### Share of O replaced by Se needed for a given shear modulus of BaO (rock salt)

The question is at which share of O replaced by Se the shear modulus of BaO (rock salt) reaches 35.6 GPa, within 0.7 GPa. Calculations with PBE in VASP answer it. Runs are available only at 0, 25, 75 and 100 %.

The first setting is 100 %. It gives 21.2 GPa. The starting setting was the most extreme one available. Its value fell short of the target. Settings on the far side do not exist, so the search moved the other way. With 25 %, the value is 30.1 GPa. The direction was right, and the step was too small. At 0 %, further on, the result is 35.5 GPa. This value lies close enough to the target of 35.6 GPa. The search is complete.